The aim is to find the biaxial strain in the (10-10) plane at which the in-plane stress of Ga4InAs2P3 (R3m) reaches 3.00 GPa, to within 0.30 GPa. The in-plane stress is calculated with PBEsol in VASP. Calculations are available only at the following settings: -2, -1, +1 and +2 %.

The search begins at -1 %, which gives -1.58 GPa. It is known that more stretching needs more tensile stress. With the current value too low, the next run therefore uses +1 % and returns 1.49 GPa. A linear estimate from the last two runs puts the target at about +2.0 %. The closest setting available is +2 %, and it gives 2.89 GPa. As this falls within the tolerance, the search is complete.